**Choice of a crystal among crystals that contain niobium by mean nearest-neighbour distance**

Of 11 crystals that contain niobium, one is sought whose mean nearest-neighbour distance comes to 2.112 Å, within 0.020 Å. Each candidate is calculated in turn with r2SCAN in GPAW.

The mean atomic mass of each candidate is already known:

| candidate | mean atomic mass (u) |
|---|---|
| TaNb2N3 (Cm) | 68 |
| NbMn (R-3m) | 74 |
| HfNbGe2 (R-3m) | 104 |
| Nb3MoO8 (Cmmm) | 42 |
| NbGe2 (P6_222) | 79 |
| Ta2NbVC4 (Pmm2) | 69 |
| TiNbAl6 (C2/m) | 38 |
| NbGa2 (P6/mmm) | 77 |
| Nb2CuRu (P4/mmm) | 88 |
| Ba2NbBiO6 (Amm2) | 67 |
| Nb3In (Pm-3n) | 98 |

Earlier results for crystals that contain niobium show that those with a higher mean atomic mass mostly have a larger mean nearest-neighbour distance. This guides the choice among the candidates.

The calculation for NbMn comes first and yields 2.584 Å. The result is too high. A crystal with a lower mean atomic mass follows, Nb3MoO8 at 42 u, and gives 2.003 Å. To raise the result, a crystal with a higher mean atomic mass is taken: Ba2NbBiO6 (67 u). Its result is 2.136 Å. No untried candidate has a mean atomic mass between 42 u and 67 u, the range in which the results and the search rule place the wanted crystal. The search therefore stops without a find. Of the crystals computed, Ba2NbBiO6 came closest, at 2.136 Å.